# A survey of crystals of space group Fd-3m for a prescribed band gap

The aim here is to identify, among 10 crystals of space group Fd-3m, a crystal whose band gap equals 1.974 eV within 0.200 eV. Candidates are calculated one after another with HSE06@PBE in GPAW. These calculations start from structures that had already been relaxed with PBEsol. The following table lists the candidates together with their known mean atomic mass.

| candidate | mean atomic mass (u) |
|---|---|
| Ta2Cd2O7 | 63.52 |
| Y2Ge2O7 | 39.55 |
| SnSe2 | 92.22 |
| CsAlO2 | 47.97 |
| ZrS2 | 51.78 |
| Zr3N4 | 47.10 |
| RbAlO2 | 36.11 |
| Hf2Sb2O7 | 64.77 |
| La2Sn2O7 | 57.02 |
| KAlO2 | 24.52 |

For crystals of space group Fd-3m, earlier results suggest that a higher mean atomic mass usually accompanies a smaller band gap, and the candidates are chosen with this in mind.

1. The search begins with ZrS2, whose band gap is calculated to be 1.323 eV.
2. This result is too low, so a crystal with a lower mean atomic mass is taken next: Zr3N4, with a mean atomic mass of 47.10 u. It gives 1.762 eV.
3. The result lies below the target. A candidate with a lower mean atomic mass is therefore selected, namely Y2Ge2O7, at 39.55 u, and its calculation yields 5.106 eV.

On the basis of the results obtained so far and the criterion that guided the search, the desired crystal would be expected to have a mean atomic mass between 39.55 u and 47.10 u. None of the remaining candidates falls within this interval, and the search therefore ends without a match. The closest result was that of Zr3N4, at 1.762 eV.